The task is to determine the biaxial strain in the (100) plane at which the density of Ni3PdSi3Ge (Pm) reaches 6.82 g/cm³, within 0.01 g/cm³. This is addressed by calculations with PBE in CP2K 2026.2. Calculations are available only at the following settings: -2.25, -1.5, -0.75 and 0 %.

The first run, at -2.25 %, gives 6.96 g/cm³. With the result too high, the next setting is chosen on the side indicated by physics: stretching a crystal usually lowers its density. The run at -0.75 % returns 6.88 g/cm³.

Using a linear estimate from the last two runs, the target lies at about +0.37 %. The nearest available setting, 0 %, gives 6.83 g/cm³. This satisfies the tolerance, and the search is concluded.